**The net spin moment per atom of crystals that contain cobalt: looking for a match**

Here we ask which of 14 crystals that contain cobalt comes within 0.050 μB of a net spin moment per atom of 1.441 μB. Calculations with PBE in Quantum ESPRESSO are run for one candidate after another.

The table below gives the density of states near the Fermi level for each candidate, taken from earlier calculations.

| candidate | DOS within 0.2 eV of the Fermi level (states/eV per atom) |
|---|---|
| TiCo3 (Cu3Au type) | 1.09 |
| ZnCo3C (Pm-3m) | 0.75 |
| Co2NiPd (Pmm2) | 1.04 |
| La2AlCo2As (P4mm) | 0.66 |
| CoHgPb4 (I422) | 0.94 |
| TiAlCoAg (P4mm) | 0.86 |
| Ga2Fe3Co3Ir2 (P4mm) | 0.46 |
| Al3CoNiIr (P4mm) | 0.39 |
| Fe2CoPt (R3m) | 0.86 |
| CoRePb2O6 (I4/m) | 0.46 |
| FeCo2Ni2 (I4/mmm) | 1.10 |
| Co2PdPt (P4/mmm) | 1.22 |
| Co5Si3Ge2 (P4/mmm) | 0.62 |
| CoCu2 (I4/mmm) | 0.82 |

Earlier results for crystals that contain cobalt show that those with a higher density of states near the Fermi level mostly have a larger net spin moment per atom as well. We use this to guide the choice among the candidates.

First up is Co2NiPd. Its net spin moment per atom is 1.171 μB.

We are too low, which points to a crystal with a higher density of states near the Fermi level. With 1.10 states/eV per atom, FeCo2Ni2 fits, and it gives 1.457 μB.

With that, this crystal meets the target of 1.441 μB, and no further candidates need checking.